The task was to identify, among 13 sheets that contain tungsten, a crystal with a minimum direct gap of 1.70 eV ± 0.03 eV. I calculated candidates one by one using rev-vdW-DF2 in CP2K 2026.2.

Earlier calculations provide the mean nearest-neighbour distance for all candidates. I list them here.

```
candidate          form  mean nearest-neighbour distance (Å)
WSeS           3 layers                               2.4597
WMoSeS3    single layer                               2.4327
W2Te3S         2 layers                               2.5812
WTeS       single layer                               2.5378
WMoSe2S2       2 layers                               2.4596
WSe2       single layer                               2.5513
W2MoSe2S4  single layer                               2.4406
WMoSe3S    single layer                               2.4773
W2MoSe3S3  single layer                               2.4551
WMoO6          2 layers                               1.7841
WMoS4          2 layers                               2.4103
WMoTe3S        2 layers                               2.5939
WTe2           3 layers                               2.7574
```

Earlier results for sheets that contain tungsten link the two properties: a larger mean nearest-neighbour distance mostly means a smaller minimum direct gap. I pick the candidate accordingly.

Starting candidate: W2MoSe3S3, result 1.66 eV.

Since the value falls short of the target, I took WMoSeS3, whose mean nearest-neighbour distance is smaller at 2.4327 Å. The result was 1.64 eV.

For WMoSeS3 the value moved the wrong way, so the mean nearest-neighbour distance is only a rough guide. The search continued. Since the value falls short of the target, I took WMoS4, whose mean nearest-neighbour distance is smaller at 2.4103 Å. The result was 1.70 eV.

This crystal is the one I was looking for.